### Tuning the minimum direct gap of Ba3WO6 (R-3) by biaxial strain in the (0001) plane

The question is at which biaxial strain in the (0001) plane the minimum direct gap of Ba3WO6 (R-3) reaches 2.986 eV, within 0.004 eV. Calculations with PBEsol in SIESTA 5.4.2 answer it. Before these calculations, all structures were relaxed with r2SCAN. The permitted settings are -0.8, 0, +0.8 and +1.6 %. Runs at other settings are not possible.

The search starts at 0 %. The value there is 3.011 eV.

This is too high. One run does not show which way to go. A second run at +1.6 % gives 2.952 eV.

A straight line through the last two runs reaches the target at about +0.68 %. The nearest available setting is +0.8 %. It gives 2.983 eV.

This lies within the tolerance, and the search ends.